This record follows a search for the thickness of a film with (110) faces that brings the ionisation energy of LiCl (rock salt) to 7.007 eV, within 0.020 eV. All runs used PBE+D3(BJ) in VASP. Calculations are available only at the following settings: 3.6, 7.2, 10.7 and 14.3 Å.

We start at 14.3 Å, which gives 6.688 eV.

The first run was made at an extreme setting, and the result was below the target. Only one side of the range is left to try. With 7.2 Å the value is 6.791 eV.

The last step went the right way but not far enough, so the next run is at 3.6 Å, further on. It gives 7.002 eV.

The result lies within the tolerance, and no further runs are needed.